The task is to identify, among 13 crystals that contain rubidium, a crystal whose band gap on the k-point mesh equals 1.05 eV within 0.10 eV. Calculations are performed with PBE+U in VASP 6.6.1 for one candidate at a time. Zero stands for any gap under 0.1 eV. Earlier calculations provide the formation energy for every candidate, and these values are collected in the table below.

```
candidate              formation energy (eV/atom)
RbCrSn3O8 (Cm)                             -2.156
Rb2Ni2Si2O7 (P-31m)                        -2.269
Rb3VMn2O8 (P-3m1)                          -1.832
Rb2V2FeO7 (P-42_1m)                        -2.307
Rb2Cr4O7 (Cm)                              -2.035
RbFeBO3 (P2_12_12_1)                       -2.239
Rb6NiO4 (P6_3mc)                           -1.159
RbCoW2O8 (C2/m)                            -1.945
RbNiPO4 (Pna2_1)                           -2.304
RbMnO2 (P1)                                -1.933
Rb3Mn2FeF9 (P6_3/mmc)                      -2.937
RbAlCoF6 (Imma)                            -3.245
Rb2Mn3PdO6 (R3m)                           -1.525
```

For crystals that contain rubidium, earlier results indicate that a higher formation energy mostly comes with a smaller band gap on the k-point mesh, so the next candidate is picked accordingly.

1. We begin with RbCrSn3O8, and the calculation gives 1.47 eV.
2. Since the result lies above the target, we turn to a crystal with a higher formation energy, namely Rb2Cr4O7 at -2.035 eV/atom. It gives 1.01 eV.

Since the value falls inside the tolerance, the search ends here with this crystal as the one sought.